## Biaxial strain in the (100) plane and the in-plane stress of ZnCoPdPt (Pmm2)

We seek the biaxial strain in the (100) plane at which ZnCoPdPt (Pmm2) has an in-plane stress of 5.9 GPa, within 0.6 GPa. The answer comes from PBE calculations in the unnamed plane-wave code. We can compute results at -2, -1, +1 and +2 %, and at no other setting.

The first run, at +1 %, gives 3.0 GPa. The current result is too low. Because more stretching needs more tensile stress, the search turned to +2 %, which gave 5.8 GPa. The result lies within the tolerance. No further runs are needed.